# The longitudinal speed of sound of HgS (zinc blende) as a function of share of Hg replaced by Cd

The aim is to determine at which share of Hg replaced by Cd the longitudinal speed of sound of HgS (zinc blende) reaches 3.48 km/s, within 0.05 km/s. This is addressed with calculations at the PBEsol level in VASP. Calculations are available only at 0, 25, 50, 75 and 100 %.

Initially, a run is made at 100 %. It returns 4.20 km/s. A value that is too high at the very edge of the range leaves only one direction open. Accordingly, 75 % is tried next, with a result of 3.90 km/s. A linear estimate from the last two runs places the target at about 40 %. The run is made at 50 %, the nearest available setting, and gives 3.66 km/s. A straight line through the two most recent results suggests the target near 31 %. The closest available setting is at 25 %, and there the value is 3.45 km/s. The result meets the target of 3.48 km/s within the tolerance, so the search stops after four runs.